Which strain along [0001] under uniaxial stress gives BaAlBO3F2 (P-62c) the wanted minimum direct gap

The question is at which strain along [0001] under uniaxial stress the minimum direct gap of BaAlBO3F2 (P-62c) reaches 10.693 eV, within 0.007 eV. I answered it with GLLB-SC calculations in GPAW 26.7.0. Structure relaxation was done earlier, with r2SCAN. Settings other than -1.5, -0.75, 0, +0.75 and +1.5 % cannot be run.

The first run, at -1.5 %, gives 10.831 eV.

With the first run at the limit of the range giving a value that was too high, every remaining setting lies on one side of it. Next in line was -0.75 %, which gave 10.799 eV.

From a straight line through the last two points, the target falls at about +1.73 %. At +1.5 %, the nearest setting, the result is 10.693 eV.

That is close enough to 10.693 eV, so no further runs are needed.